Which of 10 single layers has a minimum direct gap of 1.30 eV, within 0.06 eV? The minimum direct gap is calculated with PBE+D3 in Quantum ESPRESSO 7.5, one candidate at a time. Earlier calculations provide the mean nearest-neighbour distance for all candidates, as shown here.

| candidate | mean nearest-neighbour distance (Å) |
|---|---|
| Al2SeS | 2.392 |
| SnS2 | 2.591 |
| SrPbPCl | 2.840 |
| SrPbPI | 3.000 |
| SrPbPBr | 2.914 |
| InTe | 2.828 |
| CdCl2 | 2.664 |
| In2SeS | 2.603 |
| In2S3 | 2.593 |
| HgGeCl6 | 2.385 |

The candidates are single layers. Earlier results for single layers indicate that a larger mean nearest-neighbour distance mostly comes with a smaller minimum direct gap, and this guides which candidate is tried.

SrPbPI comes first and gives 1.13 eV. Below target, so a smaller mean nearest-neighbour distance is needed. SrPbPBr, at 2.914 Å, gives 1.36 eV. The value lies within the tolerance, so this crystal is the answer to the search.